Our task is to find, among 11 crystals that contain gold, a crystal whose maximum zone-centre phonon frequency without LO shift equals 99 cm⁻¹ within 20 cm⁻¹. Calculations with MACE-MPA-0 in MACE are carried out for one candidate at a time. We begin from the values of mean nearest-neighbour distance found in earlier calculations, which are given for each candidate in the table.

<table>
<tr><th>candidate</th><th>structure</th><th>mean nearest-neighbour distance (Å)</th></tr>
<tr><td>FeAu3</td><td>C2/m</td><td>2.78</td></tr>
<tr><td>ScMnAu2O4</td><td>P-3m1</td><td>2.08</td></tr>
<tr><td>LiAu7O4</td><td>C2/m</td><td>2.01</td></tr>
<tr><td>In2Cu2Ag2Au3</td><td>P3m1</td><td>2.76</td></tr>
<tr><td>MgAu4Sn</td><td>F-43m</td><td>2.96</td></tr>
<tr><td>Au2Se3</td><td>Fdd2</td><td>2.52</td></tr>
<tr><td>CuAuSnBi</td><td>P2/m</td><td>2.75</td></tr>
<tr><td>KCu2AuO2</td><td>Imm2</td><td>2.07</td></tr>
<tr><td>GaAuBi2</td><td>P4/mmm</td><td>3.20</td></tr>
<tr><td>Zr2AuRhSn2</td><td>R3m</td><td>2.73</td></tr>
<tr><td>Ni2Au</td><td>Immm</td><td>2.54</td></tr>
</table>

Since earlier results for crystals that contain gold show that a larger mean nearest-neighbour distance mostly accompanies a lower maximum zone-centre phonon frequency without LO shift, we let the mean nearest-neighbour distance guide the choice.

1. The search starts at MgAu4Sn, whose calculated maximum zone-centre phonon frequency without LO shift is 192 cm⁻¹.
2. Too high a value calls for a larger mean nearest-neighbour distance. The next candidate is GaAuBi2, at 3.20 Å, and it yields 87 cm⁻¹.

This crystal is therefore the one sought, and the search ends here.